**Finding a suitable effective hole mass among crystals that contain germanium**

This page records a search among 8 crystals that contain germanium for an effective hole mass of 0.707 mₑ (tolerance 0.020 mₑ). Each candidate was calculated individually with rev-vdW-DF2 as implemented in VASP. The band gap of each candidate is known from earlier calculations and is listed in the table below.

```
candidate	structure	band gap (eV)
Ge4SeS3	Imm2	0.4
Ge4SeS3	R3m	0.3
Sc2GeSb2Te7	P3m1	0.4
Ge4TeSe3	Cmc2_1	0.5
Ge4Te3Se	Pm	0.3
ScGeBi3S7	P3m1	0.9
Ge4Te2SeS	Cm	0.4
GeSn7O8	Cm	1.3
```

Earlier results for crystals that contain germanium show that those with a larger band gap mostly have a larger effective hole mass. This tendency guides the choice of the next candidate.

The first candidate is Ge4SeS3 (R3m), whose effective hole mass comes out as 0.189 mₑ. The value lies below the target. Ge4TeSe3, whose band gap is larger at 0.5 eV, is therefore calculated next and gives 0.341 mₑ. Linear estimate from the last two results: a band gap of about 1.0 eV. The closest remaining candidate is ScGeBi3S7, at 0.9 eV. It gives 0.696 mₑ. This crystal meets the target within the tolerance and is the one sought.